We look for the pressure at which WMoS4 (P-6m2) has a density of 7.1 g/cm³, within 0.1 g/cm³, using PBE+D3(BJ) calculations in GPAW 26.7.0. Calculations are available only at the following settings: 0, 1.5, 3 and 6 GPa.

At 0 GPa, the result is 6.5 g/cm³.

So far the result is too low. It is known that pressure raises the density. The search therefore continues with 1.5 GPa and obtains 6.7 g/cm³.

The last step went the right way but not far enough, so 3 GPa comes next. It gives 6.8 g/cm³.

A straight line through the last two runs reaches the target at about 7.5 GPa. The nearest available setting is 6 GPa, which gives 7.1 g/cm³.

That falls within the tolerance, which ends the search. It took four runs in total.